r2SCAN+rVV10 calculations with VASP locate the strain along [11-20] under uniaxial stress giving BN (P6_3/mmc) a minimum direct gap of 4.102 eV (tolerance 0.007 eV). Structures were relaxed beforehand with rev-vdW-DF2. The accessible settings are restricted to 0, +1, +2 and +3 %.

The first run, at 0 %, gives 4.122 eV. An end setting was tried first, and its result exceeded the target. Settings on one side are left, so +2 % is run next, yielding 4.048 eV.

From a straight line through the last two points, the target lies near +0.5 %. The run at +1 %, closest to it, yields 4.088 eV. Settings 0 % and +1 % are neighbours whose results enclose the target of 4.102 eV. Neither is within tolerance, so no setting qualifies. The closest result, 4.088 eV, comes from +1 %. A linear estimate places the target at about +0.6 %.